# Finding the pressure that gives CrN (I4/mmm) a chosen density

Using GPAW with PBEsol, we search for the pressure giving CrN (I4/mmm) a density of 6.53 g/cm³, within 0.01 g/cm³. We can run at 0, 2.5, 5 and 10 GPa only.

We start at 0 GPa and obtain 6.47 g/cm³. Next comes 2.5 GPa, chosen because pressure raises the density and the value so far is too low. This run gives 6.53 g/cm³. Since this falls within the tolerance, no further run is needed.